This search looks for a density of 5.506 g/cm³, within 0.300 g/cm³, among 15 crystals that contain nickel, calculating one candidate at a time with PBE in the unnamed code. The candidates and their known mean atomic masses:

```
candidate    structure  mean atomic mass (u)
CoNiPt            P3m1                   104
Ni3SnPbS2         R-3m                    81
Al2NiCu5         Pn-3m                    54
K2NiO2          I4/mmm                    34
NiRu3Si8         Pm-3m                    49
Al7Co4Ni3         P3m1                    43
Mn2Fe2Ni5Pt       P4mm                    71
NiPdW2            Pmmm                   133
TiAlNi2        Heusler                    48
CoNiAuSn          Pmmm                   108
Ti2InNi2P          R3m                    60
Fe3Co2Ni         P-3m1                    57
Fe2Ni9Pt         P-3m1                    70
CoNiAsP          P-3m1                    56
FeNi3           I4/mmm                    58
```

Earlier results for crystals that contain nickel show that a higher mean atomic mass mostly goes with a higher density. This guides the choice.

1. The first run, on Al2NiCu5, yields 7.254 g/cm³.
2. This is too high, so the next candidate has a lower mean atomic mass: Al7Co4Ni3, at 43 u. It gives 5.544 g/cm³.

The search ends here. This crystal meets the target of 5.506 g/cm³.